## The pressure at which Zr3C2 (P6_3/mmc) reaches a set volume per atom

This section looks for the pressure that gives Zr3C2 (P6_3/mmc) a volume per atom of 15.173 Å³, within 0.040 Å³. All runs use PET-OMat-S in UPET. Calculations are available only at 0, 2, 4 and 8 GPa.

Run 1 is at 0 GPa and gives 15.995 Å³.
A result that is too high calls for a change of setting. The change is chosen because pressure lowers the volume per atom. 4 GPa is taken next. It yields 15.539 Å³.
A linear estimate from the last two runs puts the target near 7.2 GPa. The closest setting that can be used is 8 GPa. The run there gives 15.151 Å³.
This is within the tolerance. The search ends here.